Search among 9 crystals that contain indium for a band gap of 0.22 eV, within 0.04 eV. Each candidate is calculated separately with r2SCAN+rVV10, using VASP. Before these calculations, the structures were relaxed with r2SCAN. The table below gives the known mean atomic mass of each candidate.

| candidate | mean atomic mass (u) |
|---|---|
| YScIn2N4 (I-4m2) | 52 |
| GaInN2 (P-6m2) | 53 |
| GaInTe2 (R-3m) | 110 |
| In8AsP7 (Cm) | 76 |
| In3SbP2 (Imm2) | 88 |
| Sc4InN5 (Immm) | 36 |
| InCuSn2 (P-6m2) | 104 |
| In3AgSb2Se2 (P-4m2) | 107 |
| InFe6Si (R-3m) | 60 |

For crystals that contain indium, earlier results indicate that the band gap is mostly smaller where the mean atomic mass is higher. The choice of candidates follows this trend.

1. The search begins with InFe6Si, which gives 0.00 eV.
2. The value is below the target. The next candidate, GaInN2, has a lower mean atomic mass of 53 u and yields 0.22 eV.

The tolerance is met, and the search ends with this crystal.